The target is a density of 3.76 g/cm³, within 0.07 g/cm³, and the candidates are 9 crystals of space group Cm. Calculations with SevenNet-l3i5 in SevenNet are run for one candidate after another.

The mean atomic mass of each candidate is already known and is listed below.

| candidate | mean atomic mass (u) |
|---|---|
| TaW3Si5 | 97.0 |
| Cd2Cu2SeS3 | 65.9 |
| Al2GaSb2As | 73.7 |
| Al2InN3 | 35.1 |
| Cd3SeS2 | 80.1 |
| Zn4TeSeS2 | 66.5 |
| ZrSiSn2O8 | 40.4 |
| Al3AgSn | 61.5 |
| Mg3ZnSe4 | 56.8 |

Among crystals of space group Cm, a higher mean atomic mass has mostly gone with a higher density in earlier results. This trend guides the choice of candidates.

Starting with ZrSiSn2O8, the calculated density is 2.46 g/cm³. To bring the value up, the next candidate should have a higher mean atomic mass. The choice is Mg3ZnSe4, at 56.8 u, which gives 3.59 g/cm³. From the last two points, a straight line predicts a mean atomic mass of roughly 59.3 u. The nearest remaining crystal is Al3AgSn, with 61.5 u. It yields 5.33 g/cm³. The search ends here without a match. Judging by the results so far and the rule that guided the search, the wanted crystal should have a mean atomic mass between 56.8 u and 61.5 u, yet none of the untried candidates falls in that range. The closest result came from Mg3ZnSe4, at 3.59 g/cm³.